Finding the pressure that gives AlB3As4 (Imm2) a chosen lattice parameter a

Calculations in VASP 6.6.1 with r2SCAN+D3(BJ) are used here. They should find the pressure at which AlB3As4 (Imm2) reaches a lattice parameter a of 3.4949 Å, within 0.0020 Å. The choice of settings is fixed. Calculations can be done at 0, 1.5, 3 and 4.5 GPa, and at no other values.

The search begins at 0 GPa, with a result of 3.5110 Å. Here the result is too high. It is known that pressure usually shortens the lattice parameters. Following this, we try 1.5 GPa. It yields 3.4954 Å. That is close enough to 3.4949 Å. The search stops after two runs.